**Searching crystals with the wurtzite structure that contain sulfur for a wanted volume per atom**

We search 8 crystals with the wurtzite structure that contain sulfur for a volume per atom of 26.963 Å³, within 0.400 Å³, calculating one candidate after another with PET-OMat-S as implemented in UPET 0.3.1. For guidance, the table below gives the known mean atomic mass of every candidate.

| candidate | mean atomic mass (u) |
|---|---|
| HgS | 116.3 |
| BeS | 20.5 |
| PtS | 113.6 |
| NiS | 45.4 |
| MgS | 28.2 |
| ZnS | 48.7 |
| CdS | 72.2 |
| ZrS | 61.6 |

Looking at earlier results for crystals with the wurtzite structure that contain sulfur, a higher mean atomic mass usually comes with a larger volume per atom. The search makes use of this.

1. We begin with NiS, whose volume per atom comes out as 15.814 Å³.
2. With the result below the target, we try HgS, whose mean atomic mass of 116.3 u is higher. Its result is 27.014 Å³.

That settles it: this is the crystal the search set out to find.